### Search over biaxial strain in the (100) plane for a target volume per atom in Sn2SeS3 (Pm)

To find the biaxial strain in the (100) plane at which the volume per atom of Sn2SeS3 (Pm) comes to 23.46 Å³ within 0.03 Å³, we ran PBE+D3(BJ) calculations in GPAW. Calculations could be set up at 0, +1, +2 and +3 % and at no other settings.

A first run was made at 0 % and gave 23.20 Å³.

Because stretching a crystal usually gives it more volume and the last result was too low, the next setting followed directly: +1 %. Its run gave 23.44 Å³.

The value was within the tolerance, so we stopped after two runs.